Among 16 crystals of space group R-3m that contain carbon, we look for one with a Drude plasma energy of 6.684 eV, within 0.200 eV. We calculate candidates one by one with r2SCAN in the unnamed plane-wave code.

Previous calculations supply the volume per atom for all candidates, which the table shows.

```json
[
  {"candidate": "TiTaC2", "volume per atom (Å³)": 10.646},
  {"candidate": "La2C", "volume per atom (Å³)": 28.239},
  {"candidate": "ZrAlC2", "volume per atom (Å³)": 11.505},
  {"candidate": "ScNbC2", "volume per atom (Å³)": 11.772},
  {"candidate": "ZrVC2", "volume per atom (Å³)": 10.889},
  {"candidate": "Ti3C2", "volume per atom (Å³)": 12.073},
  {"candidate": "ZrNbC2", "volume per atom (Å³)": 12.077},
  {"candidate": "Hf2C", "volume per atom (Å³)": 16.343},
  {"candidate": "Y2C", "volume per atom (Å³)": 23.163},
  {"candidate": "Sc2C", "volume per atom (Å³)": 17.718},
  {"candidate": "Ti2C", "volume per atom (Å³)": 13.190},
  {"candidate": "Ti2AlC", "volume per atom (Å³)": 13.926},
  {"candidate": "VMoC2", "volume per atom (Å³)": 9.639},
  {"candidate": "TaSiC2", "volume per atom (Å³)": 9.763},
  {"candidate": "TaVC2", "volume per atom (Å³)": 10.076},
  {"candidate": "Zr3C2", "volume per atom (Å³)": 15.726}
]
```

Among crystals of space group R-3m that contain carbon, a larger volume per atom mostly goes with a lower Drude plasma energy, according to earlier results. This guides our next pick.

The first candidate is Zr3C2. It gives 3.172 eV.

That is too low, so we turn to a crystal with a smaller volume per atom: VMoC2, with 9.639 Å³. It gives 6.742 eV.

This is the crystal we are looking for, so the search stops here.